### Volume per atom across crystals of space group Cc: looking for a match to the target

Which of 11 crystals of space group Cc has a volume per atom of 11.1 Å³, within 0.8 Å³? The volume per atom was calculated with r2SCAN in the unnamed plane-wave code, one candidate at a time. Below are the candidates with their mean atomic mass, a property known in advance.

```
candidate,mean atomic mass (u)
Ca2MgS3,33
Ga3AsP2,58
Ag2HgSnTe3S,119
Cs3La3Si2Br4,99
CuGe2As3,72
Cs3La3Si2Cl4,84
Si3Ge3N8,30
Cs3La3Si2I4,115
LaPd3I2N2,92
GaCuSeS,61
In3AsP2,80
```

Earlier data on crystals of space group Cc point the way here. Those with a higher mean atomic mass mostly show a larger volume per atom. The search begins with CuGe2As3, which gives 22.0 Å³. That is too high, so a crystal with a lower mean atomic mass comes next: Ca2MgS3, with a mean atomic mass of 33 u. It gives 28.0 Å³. With Ca2MgS3 the value went the wrong way, contrary to the rule of thumb. Clearly the mean atomic mass does not decide everything, and the search goes on. Since the value is too high, the next candidate should have a lower mean atomic mass. That is Si3Ge3N8, at 30 u, and it yields 11.4 Å³. The search is finished: this is the crystal that was sought, found after three runs.